Which of 11 crystals that contain zinc has a formation energy of -0.32 eV/atom, within 0.03 eV/atom? The formation energy is calculated for one candidate at a time, with PET-OMat-S+D3(BJ) in UPET. For all candidates, the mean atomic mass is known in advance:

| candidate | structure | mean atomic mass (u) |
|---|---|---|
| CaZn2SeS2 | P3m1 | 52 |
| Mg2ZnSi3N6 | Cm | 24 |
| Cs6ZnSnSe6 | Cm | 104 |
| ZnCdHgTe3 | P3m1 | 127 |
| HgZnTe2 | R3m | 130 |
| ZnHg2S3 | I-4m2 | 94 |
| Cu2ZnSnSe4 | I-42m | 78 |
| ZnPbTe2 | P-6m2 | 132 |
| Zn2CdHgTe2Se2 | Pmm2 | 107 |
| ZnHgI4 | P-4m2 | 129 |
| CsZnSb | P-6m2 | 107 |

Since earlier results for crystals that contain zinc show that a higher mean atomic mass mostly comes with a higher formation energy, the candidates are chosen with this in mind. Starting with Mg2ZnSi3N6, the formation energy is found to be -0.89 eV/atom. This is too low, so a crystal with a higher mean atomic mass is chosen next: Cu2ZnSnSe4, with a mean atomic mass of 78 u. It gives -0.34 eV/atom. The result falls within the tolerance, and the search among the crystals stops here after two runs.